Biaxial strain in the (0001) plane needed for a given mean nearest-neighbour distance of GaBSbAs (R3m)

This search looks for the biaxial strain in the (0001) plane at which GaBSbAs (R3m) has a mean nearest-neighbour distance of 2.2581 Å, within 0.0010 Å. Each run uses MACE-MPA-0 in MACE. Runs are available only at 0, +0.8, +1.6 and +2.4 %.

The first setting is 0 %. It gives 2.2475 Å. The last result was too low. The next setting was chosen on the side indicated by a known effect. That effect is that stretching a crystal usually moves its atoms apart. With +0.8 %, the value is 2.2554 Å. The value moved toward the target but fell short. So the next run goes further, to +2.4 %. It gives 2.2696 Å. The runs at +0.8 % and +2.4 % lie on either side of the target. The next setting, +1.6 %, lies between them. The result is 2.2627 Å. The result for +0.8 % lies on one side of 2.2581 Å, and the result for +1.6 % lies on the other. No setting lies between +0.8 % and +1.6 %. Neither result is close enough. The nearer result belongs to +0.8 % and is 2.2554 Å. A linear estimate for the target setting is about +1.10 %.

Each run described above appears in the table below. The order is the order of computation.

```
strain (%)  mean nearest-neighbour distance (Å)
0                                        2.2475
0.8                                      2.2554
2.4                                      2.2696
1.6                                      2.2627
```